# Finding the share of Cu replaced by Au that gives CuSn (NiAs type) a chosen lattice parameter c

Calculations with LDA, run in VASP, can tell us at which share of Cu replaced by Au the lattice parameter c of CuSn (NiAs type) comes to 5.0740 Å, within a tolerance of 0.0070 Å. Only the following settings can be computed: 0, 6.25, 12.5 and 25 %.

The search opens at 12.5 %, with a result of 5.0020 Å.

This falls short of the target. One result alone cannot tell us the direction to go, so we try 6.25 % next and get 4.9726 Å.

Following a straight line through the latest two runs leads to roughly 27.8 %. At 25 %, the closest setting, the value is 5.0703 Å.

With this, the target of 5.0740 Å is met within the tolerance, and no further runs are needed.